Which of 13 crystals of space group Cm that contain nitrogen has a transverse speed of sound of 4.3 km/s, within 0.1 km/s? Candidates are calculated one at a time with PET-OMat-S in UPET. For each candidate, the volume per atom has been calculated before. These values are summarised in the table that follows.

<table>
<tr><th>candidate</th><th>volume per atom (Å³)</th></tr>
<tr><td>Zr7HfC5N3</td><td>12.645</td></tr>
<tr><td>ScGa2In3N6</td><td>14.349</td></tr>
<tr><td>YSc2Ga2InN6</td><td>11.890</td></tr>
<tr><td>ZrTi2V2N5</td><td>9.925</td></tr>
<tr><td>HfTiPb2N4</td><td>17.247</td></tr>
<tr><td>TaNb5C2N4</td><td>11.892</td></tr>
<tr><td>ZrTi2Nb2N5</td><td>10.746</td></tr>
<tr><td>ZrCr4Mo3N8</td><td>9.495</td></tr>
<tr><td>Ta3SbN4O4</td><td>13.813</td></tr>
<tr><td>ZrTi3CrN5</td><td>10.051</td></tr>
<tr><td>Hf2NbVN4</td><td>11.036</td></tr>
<tr><td>LuScC3N6</td><td>11.691</td></tr>
<tr><td>Ti3CrCN3</td><td>9.516</td></tr>
</table>

The choice of candidates is guided by earlier results for crystals of space group Cm that contain nitrogen. In these, the transverse speed of sound is mostly lower when the volume per atom is larger. The first calculation, for ScGa2In3N6, gives 3.2 km/s. This result is too low, so the next candidate should have a smaller volume per atom. It is LuScC3N6, with a volume per atom of 11.691 Å³, and gives 3.4 km/s. The result is below the target. A smaller volume per atom is chosen next: Ti3CrCN3, with 9.516 Å³, which gives 5.4 km/s. A straight line through the last two results puts the target at a volume per atom of about 10.712 Å³. Of the remaining candidates, ZrTi2Nb2N5 comes nearest, with 10.746 Å³. It gives 4.3 km/s. The crystal therefore meets the target. No further candidates were examined.